Here we look for a crystal among 10 crystals of space group R-3m with a mean nearest-neighbour distance of 1.96 Å, within 0.03 Å, calculating the mean nearest-neighbour distance with PET-MAD-S 1.6 in UPET candidate by candidate. The table below gives the known mean atomic mass for each candidate.

| candidate | mean atomic mass (u) |
|---|---|
| TiTaC2 | 63.21 |
| Pb2PF | 116.09 |
| NaClF2 | 24.11 |
| AlAgO2 | 41.71 |
| HfTaC2 | 95.87 |
| SnC | 65.36 |
| ZrTaC2 | 74.05 |
| Sc5Ga2N7 | 33.02 |
| NaSbF4 | 36.79 |
| CsRbCl2 | 72.32 |

As a guide, earlier results show that crystals of space group R-3m with a higher mean atomic mass mostly have a larger mean nearest-neighbour distance. The first crystal calculated is Sc5Ga2N7. Its mean nearest-neighbour distance is 2.19 Å. Since the result is above the target, a crystal with a lower mean atomic mass comes next. NaClF2, at 24.11 u, gives 1.96 Å. This is the crystal that was being looked for, so the search ends here.